Selecting from films with (010) faces by ionisation energy

Among 9 films with (010) faces, we seek one with an ionisation energy of 5.487 eV ± 0.100 eV, computing candidates in turn with PBE using GPAW. All crystal structures had been relaxed with LDA prior to these calculations. From earlier calculations, the candidates have the following band gaps:

```
candidate        crystal structure    film  band gap (eV)
HfSiO4(010)                   Cmmm  12.9 Å          1.686
Ge2Sb2Se5(010)                  Cm   5.6 Å          0.887
ZnCd2Te2Se(010)               Imm2   6.5 Å          1.278
GaAl3As4(010)                   Cm   9.9 Å          1.470
Si2N2O(010)                 Cmc2_1   8.2 Å          3.210
Al2Ga3P5(010)                   Cm   3.8 Å          2.001
ZnCdSb3I(010)                   Cc   5.0 Å          0.868
ZrHfO4(010)                     Pc  15.0 Å          3.538
GaIn2AsP2(010)                Imm2  12.2 Å          1.050
```

For films with (010) faces, earlier results link a larger band gap mostly to a higher ionisation energy. This guides the selection.

The first candidate, HfSiO4(010), gives 7.175 eV. The value is too high. ZnCdSb3I(010), with a smaller band gap (0.868 eV), gives 4.151 eV. A straight line through the last two results puts the target at a band gap of about 1.229 eV. Of the remaining candidates, ZnCd2Te2Se(010) (1.278 eV) comes nearest and gives 5.055 eV. Linear estimation suggests a band gap of about 1.474 eV. Among those left, GaAl3As4(010) (1.470 eV) is closest, with a result of 5.356 eV. The search ends without a match. The results so far and the guiding rule place the wanted band gap between 1.470 eV and 1.686 eV, but no untried candidate falls in this interval. The closest result is that of GaAl3As4(010), at 5.356 eV.